## Finding the biaxial strain in the (0001) plane that gives ZnSiSbAs (R3m) the mean nearest-neighbour distance I want

To find the biaxial strain in the (0001) plane at which ZnSiSbAs (R3m) has a mean nearest-neighbour distance of 2.525 Å (within 0.001 Å), I ran a series of PBE calculations with GPAW. Keep in mind that the available settings are limited to -1, -0.5, 0, +0.5 and +1 %.

Starting at +1 %, the calculation yields 2.532 Å.

At this point the result is too high. We know that stretching a crystal usually moves its atoms apart, so the search moves to 0 %, and that run gives 2.528 Å.

The direction was right, but the step was too small. Going further, to -1 %, yields 2.521 Å.

A linear estimate from the last two results points to roughly -0.43 %. Running at -0.5 %, the nearest setting to that, gives 2.525 Å.

That is within the tolerance of the target, so the search stops here.